Out of 8 films with (010) faces, we look for one with a surface energy of 0.859 J/m², within 0.050 J/m², and compute the surface energy one candidate at a time with HSE06 in the unnamed plane-wave code.

The table below collects the mean nearest-neighbour distance of each candidate, as earlier calculations give it.

| candidate | crystal structure | film | mean nearest-neighbour distance (Å) |
|---|---|---|---|
| Mg2Cd3Te3Se2(010) | Cm | 6.7 Å | 2.64 |
| SrW2O6(010) | C2/m | 17.6 Å | 1.93 |
| CdSiN2(010) | Pna2_1 | 16.7 Å | 1.85 |
| Ag2SiSe3(010) | Cmc2_1 | 10.8 Å | 2.36 |
| MgHgS2(010) | Cm | 4.1 Å | 2.39 |
| TaGaO4(010) | P2/c | 11.2 Å | 1.89 |
| Ag2SnTe2Se(010) | Cmc2_1 | 13.4 Å | 2.68 |
| SrAgBiSe3(010) | P2_1/m | 10.4 Å | 2.74 |

We lean on a trend from earlier results. In films with (010) faces, the ones with a larger mean nearest-neighbour distance mostly show a lower surface energy, and that tells us where to look. We begin with CdSiN2(010) and get 1.830 J/m². Too high. We move to a larger mean nearest-neighbour distance and take MgHgS2(010), whose mean nearest-neighbour distance is 2.39 Å. It gives 0.324 J/m². The result is below the target, so we go for a smaller mean nearest-neighbour distance. With SrW2O6(010), at 1.93 Å, we get 0.892 J/m². That is the one we want, so we stop the search after three runs.